### Finding a wanted volume per atom among crystals of space group P2_1

The aim is to find, among 14 crystals of space group P2_1, one with a volume per atom of 11.7 Å³ ± 0.2 Å³. Candidates are calculated one by one with MACE-MPA-0 in MACE. The candidates and their known mean atomic mass are listed here.

| candidate | mean atomic mass (u) |
|---|---|
| MnMoGe2 | 74.04 |
| Ru2SiSn | 87.23 |
| InCo2Sb | 88.61 |
| GaFe2P | 53.10 |
| FePdSi2 | 54.61 |
| CoPdSi2 | 55.38 |
| ScNbO4 | 33.64 |
| NiPdSiGe | 66.46 |
| TiSiN2O | 23.99 |
| Co3NiSi4 | 43.48 |
| NbGaSi2 | 54.70 |
| YTaO4 | 55.64 |
| Ru2SiGe | 75.71 |
| Ni4Si3Ge | 48.96 |

The choice is guided by earlier results for crystals of space group P2_1. In these, the volume per atom is mostly larger where the mean atomic mass is higher. The first candidate is MnMoGe2. Its volume per atom comes out at 14.9 Å³. Too high. Next is ScNbO4, whose mean atomic mass is lower at 33.64 u. The result is 11.3 Å³. Linear estimate: a mean atomic mass of about 38.13 u. Nearest candidate left: Co3NiSi4, with 43.48 u. Result: 10.8 Å³. Contrary to the rule of thumb, the result for Co3NiSi4 moved away from the target. The mean atomic mass is not the only factor here. We go on. To bring the value up, a crystal with a higher mean atomic mass is chosen. This is GaFe2P (53.10 u), which gives 11.6 Å³. This meets the target of 11.7 Å³. The search ends here.